Which of 11 crystals of space group P4/mmm has a density of 11.566 g/cm³, within 0.200 g/cm³? The density is calculated with SevenNet-0 in SevenNet 0.13.0, one candidate at a time. The mean atomic mass, already known, is listed for each candidate:

```
candidate	mean atomic mass (u)
BaZrAl2O6	38
Al2CoCuRu2	63
Mg6GaSn	42
Cd2Co6CN	60
RuMoSi4	52
HfTi2PbO6	58
TaMoC2	75
BaSnSO2	64
SrHfZn2	99
Fe2NiRu	68
Ti2AlCuO6	28
```

For crystals of space group P4/mmm, a higher mean atomic mass has mostly been found together with a higher density in earlier results. The next candidate was selected on this basis. The first candidate is HfTi2PbO6. Its density comes out as 8.072 g/cm³. The value falls short of the target. A higher mean atomic mass is chosen, that of TaMoC2 (75 u), giving 11.436 g/cm³. This matches the target within the tolerance, and the search ends with this crystal.